Screening of crystals of space group C2/m for a target Young's modulus

Calculations with SevenNet-l3i5+D3(BJ) in SevenNet were performed for one candidate at a time, to identify which of 11 crystals of space group C2/m has a Young's modulus of 30 GPa within 6 GPa.

Values of the mean nearest-neighbour distance from earlier calculations are collected below for all candidates.

| candidate | mean nearest-neighbour distance (Å) |
|---|---|
| Y4NbBi2SbO14 | 2.124 |
| YInN2 | 2.314 |
| AlInCu2O4 | 1.898 |
| ScGaCu2O4 | 1.892 |
| Sb2Te2Se | 2.933 |
| Ga3SeS2 | 2.362 |
| Bi2Te2O | 2.837 |
| MgTiO3 | 1.899 |
| WMoTeSe3 | 2.565 |
| Mg3Bi2S2Cl8 | 2.602 |
| LaTaPb2O6 | 2.141 |

Among crystals of space group C2/m, a larger mean nearest-neighbour distance has mostly gone with a lower Young's modulus in earlier results, and the selection was made accordingly.

The search starts with MgTiO3, which gives 171 GPa.

The value lies above the target. WMoTeSe3, whose mean nearest-neighbour distance is larger at 2.565 Å, was calculated next and gives 54 GPa.

Linear estimate: a mean nearest-neighbour distance of about 2.702 Å. Nearest remaining candidate: Mg3Bi2S2Cl8, with 2.602 Å. Result: 28 GPa.

This crystal is the one sought, and the search ends after three runs.